### Finding a target minimum direct gap among crystals that contain strontium

The task is to find, among 11 crystals that contain strontium, a crystal with a minimum direct gap of 2.46 eV, give or take 0.20 eV. Calculations with HSE06, carried out in VASP 6.6.1, are made for one candidate after another. Before these calculations, the crystal structures had been relaxed with a different method, namely r2SCAN.

The mean atomic mass is already known for every candidate, and the table below lists it.

| candidate | structure | mean atomic mass (u) |
|---|---|---|
| Sr2SiO4 | I4/mmm | 38.2 |
| SrCaZrSnO6 | F-43m | 43.4 |
| SrS | rock salt | 59.8 |
| SrCa2S3 | P-3m1 | 44.0 |
| NaSrP | half-Heusler | 47.2 |
| SrMgTe2 | R-3m | 91.8 |
| Sr2HfSnO6 | C2/m | 56.8 |
| Sr2Au2SeSF2 | P4mm | 89.8 |
| SrCaPCl | P4/mmm | 48.5 |
| Sr2NbInO6 | Fm-3m | 47.9 |
| Sr2Si | antifluorite | 67.8 |

For crystals that contain strontium, earlier results suggest that the mean atomic mass and the minimum direct gap tend to move in opposite directions: a higher mean atomic mass mostly comes with a smaller minimum direct gap. This guides the choice of candidates.

The first candidate is SrCaPCl, and its minimum direct gap comes out as 0.91 eV. Being below the target, the result points toward a lower mean atomic mass, so we calculate SrCaZrSnO6 (43.4 u) and find 5.53 eV. From the last two points, a straight line reaches the target at a mean atomic mass of about 46.8 u. We therefore calculate NaSrP, whose mean atomic mass of 47.2 u is closest, and obtain 2.53 eV. This crystal is therefore the one the search was looking for.